This section searches 14 crystals that contain indium for a crystal with a bulk modulus of 188.1 GPa, to within 6.0 GPa. Each candidate in turn is calculated in UPET 0.3.1 with PET-OMat-S.

Values of the volume per atom, known from earlier calculations, are available for all candidates and are gathered below.

| candidate | volume per atom (Å³) |
|---|---|
| ScGa2InN4 (Pm) | 13.453 |
| InCo3O6 (R3) | 9.690 |
| In2NiPd (C2/m) | 19.340 |
| Zr4In2CN (P-3m1) | 18.091 |
| InFe2Co4Si (R-3m) | 12.223 |
| Ga3InSbAs3 (Amm2) | 26.945 |
| TiGa3In2Sb6 (Pmm2) | 32.548 |
| Ga4In2As3P3 (P3m1) | 24.171 |
| Ga4InN5 (Immm) | 10.487 |
| Al5In3P8 (Cm) | 22.752 |
| Al2In2SbAsP2 (Pmm2) | 26.333 |
| Al2GaIn5Te8 (C2) | 32.553 |
| Y3Al2InN6 (P31m) | 15.246 |
| AlIn2N3 (P3m1) | 14.201 |

Within crystals that contain indium, earlier results show the bulk modulus mostly falling as the volume per atom rises, so that a larger volume per atom points to a lower bulk modulus. This guides the selection.

Calculated first, InFe2Co4Si has a bulk modulus of 180.5 GPa.

Below the target as it is, this result calls for a crystal with a smaller volume per atom. The choice falls on Ga4InN5, with 10.487 Å³, which gives 185.2 GPa.

That matches the target of 188.1 GPa within the tolerance, so this is the crystal that was looked for.